Target maximum zone-centre phonon frequency without LO shift among crystals that contain yttrium

Using MACE-MPA-0 in MACE 0.3.16, we look through 11 crystals that contain yttrium one by one for a maximum zone-centre phonon frequency without LO shift of 551.0 cm⁻¹, within 20.0 cm⁻¹.

The table below lists the bulk modulus for each candidate, taken from earlier calculations.

\begin{tabular}{lrr}
\hline
candidate & structure & bulk modulus (GPa) \\
\hline
YSc2N3 & P-3m1 & 186.7 \\
Y2CrCoO6 & P-6m2 & 152.4 \\
YSc4N5 & R-3m & 181.3 \\
Y2MnCrO6 & P-6m2 & 155.9 \\
YNbZn2O6 & Cc & 112.4 \\
YGa2 & P6/mmm & 73.7 \\
BaYAu2O5 & P4/mmm & 92.7 \\
Y6ScInN8 & P2/m & 156.0 \\
Y2Te2S & P-6m2 & 44.5 \\
La3YN & Pm-3m & 48.5 \\
YTaGe2O8 & I-4m2 & 185.8 \\
\hline
\end{tabular}

The choice is guided by earlier results for crystals that contain yttrium, in which candidates with a higher bulk modulus mostly have a higher maximum zone-centre phonon frequency without LO shift. For La3YN, the first candidate, the calculated maximum zone-centre phonon frequency without LO shift is 142.1 cm⁻¹. Since the value is too low, a crystal with a higher bulk modulus comes next. That is Y2CrCoO6, at 152.4 GPa, and it yields 720.5 cm⁻¹. The last two results, taken on a straight line, reach the target at a bulk modulus of approximately 122.0 GPa. The candidate closest to this value is YNbZn2O6 (112.4 GPa), for which the result is 717.5 cm⁻¹. Too high, then, so we look for a lower bulk modulus and pick YGa2 (73.7 GPa). The result is 256.4 cm⁻¹. The linear estimate from the last two results is a bulk modulus of about 98.4 GPa. The closest remaining candidate is BaYAu2O5, at 92.7 GPa, which gives 550.9 cm⁻¹. That makes this the crystal we were after, and the search is complete.